This search determines the biaxial strain in the (0001) plane that gives GaIn4Sb2P3 (R3m) a mean nearest-neighbour distance of 2.5873 Å within 0.0010 Å. Each run is a PET-MAD-S 1.6 calculation in UPET. Results can be obtained for -1.5, -0.75, 0, +0.75 and +1.5 %, and for no setting in between or beyond.

Starting at 0 %, the result is 2.5832 Å.

So far the result is too low. It is known that stretching a crystal usually moves its atoms apart. This points to +0.75 % as the next setting, and it gives 2.5876 Å.

The result lies close enough to the target of 2.5873 Å, so no further run is needed.